The candidates are 11 crystals of space group I-42m, and the target is an effective hole mass of 0.7 mₑ, within 0.1 mₑ. Calculations with r2SCAN in VASP 6.6.1 treat them one at a time.

Earlier calculations provide the band gap of all candidates, as summarized below.

```
candidate   band gap (eV)
Na2SrSnS4            2.96
ZrHf2SnS8            1.33
YTi2AgO6             1.78
Mn2GaAgSe4           0.86
RbScTi2O6            2.32
BaHfAl2O6            3.89
BaZr2PbO6            3.80
SrCaHf2O6            4.81
Zn2AlAgSe4           1.66
CdCu2I4              1.69
GaInCu2S4            0.61
```

Earlier results for crystals of space group I-42m show that those with a larger band gap mostly have a larger effective hole mass, and this guides the choice of candidates. The first candidate is GaInCu2S4, with an effective hole mass of 0.4 mₑ. The next candidate, ZrHf2SnS8, has a larger band gap of 1.33 eV, chosen because the last result was too low. Its result is 0.7 mₑ. This is the crystal sought, and the search ends.